What biaxial strain in the (001) plane gives La2Au3Sb (Pmm2) a density of 10.67 g/cm³, within 0.01 g/cm³? PBE calculations in SIESTA provide the answer. The choice is limited to -0.5, 0, +0.5 and +1 %, since runs are possible only there.

The search starts at 0 %, which gives 10.62 g/cm³.

So far the result is too low, and stretching a crystal usually lowers its density. The search therefore continues with -0.5 %, giving 10.67 g/cm³. That is close enough to 10.67 g/cm³. The search needed two runs in all.